**On the choice of biaxial strain in the (100) plane that gives GaIn3As3P (Pm) a desired density**

For GaIn3As3P (Pm), the aim is to find the biaxial strain in the (100) plane at which the density comes to 5.455 g/cm³ within 0.010 g/cm³. Calculations with PET-MAD-S 1.6+D3(BJ), carried out in UPET, settle the matter. Only the settings -2.4, -1.2, 0, +1.2 and +2.4 % are open to calculation, which means that the value in question has to be located within this fixed set.

The search opens with a run at 0 %, which gives 5.372 g/cm³. It is known that stretching a crystal usually lowers its density. With the current value too low, this fixes the side on which the search must continue, and the run with −1.2 % returned 5.431 g/cm³. The direction was right but the step too small, so the next run is made further on, at −2.4 %, and gives 5.495 g/cm³. Between −2.4 % and −1.2 % there is no further setting to try, and neither of them brings the result within the tolerance of the target. The closest approach is that of −1.2 %, which gives 5.431 g/cm³. If the result varied linearly between the two, it would reach 5.455 g/cm³ at about −1.6 %.